We look for the pressure that brings the lattice parameter b of TiSi (Cmmm) to 4.071 Å (tolerance 0.005 Å), calculating with PBEsol in GPAW. Calculations can be done at 0, 2.5, 5 and 7.5 GPa and at no other setting.

Run one is at 0 GPa and yields 4.110 Å. We are too high at the moment. Since pressure usually shortens the lattice parameters, 2.5 GPa is the sensible next step. It comes out at 4.073 Å. This meets the target, and we stop.